Target: a maximum atomic spin moment of 0.23 μB for Y3TiO6 (P-62m), within 0.03 μB, reached by adjusting the share of O replaced by P. Each run is a PBEsol calculation in VASP 6.6.1. No settings other than 0, 5.56, 8.33 and 16.67 % are available for runs.

At 16.67 %, the first result is 0.00 μB. The result from the first run, made at one end of the settings, is too low. The search is thus confined to one side, and 8.33 % follows. The value obtained is 0.24 μB. This is within the tolerance of the target, and the search ends. For exactly 0.23 μB, interpolation gives about 8.68 %.